The question addressed here is at which biaxial strain in its plane the film height of ZrTiSnSe6 (single layer) comes to 3.314 Å within 0.007 Å. Calculations with PBEsol in the unnamed code provide the answer. Runs can be carried out at -1.2, 0, +1.2 and +2.4 %, and at no other setting.

At 0 %, the initial run gives 3.357 Å. The value is above the target, but one result cannot show how the setting should change. A second run at +1.2 % gives 3.314 Å. The result therefore matches the target of 3.314 Å within the tolerance, and no further runs are needed.